Locating a prescribed volume per atom within crystals of three elements

We seek, among 9 crystals of three elements, a crystal whose volume per atom is 12.00 Å³, to within 0.40 Å³. Candidates are calculated one after another with MACE-MPA-0 in MACE. The candidates and their known mean atomic masses appear in the table.

```
candidate          mean atomic mass (u)
Fe2CoPt (P4mm)                       91
TlSbS3 (Pnma)                        84
ZrWC2 (Pmm2)                         75
Al3Ni2Cu3 (P4mm)                     49
Ta4AsBr (P4mm)                      146
Ti2SnO (Cmmm)                        58
Ag6PbO5 (I4mm)                       78
VMnSi4 (C2/m)                        36
AlCu5Hg2 (I4/mmm)                    93
```

For crystals of three elements, previous results link the two properties. A higher mean atomic mass usually comes with a larger volume per atom. This guides the choice.

The search starts with Ag6PbO5. The result is 16.85 Å³. Too high a result points to a crystal with a lower mean atomic mass. The choice is Al3Ni2Cu3, with 49 u. It yields 12.59 Å³. Through the two latest results we draw a straight line, which meets the target near a mean atomic mass of 45 u. We take VMnSi4, with 36 u, and obtain 12.04 Å³. With this result the target is met within the tolerance. This crystal is the answer, and the search took three runs.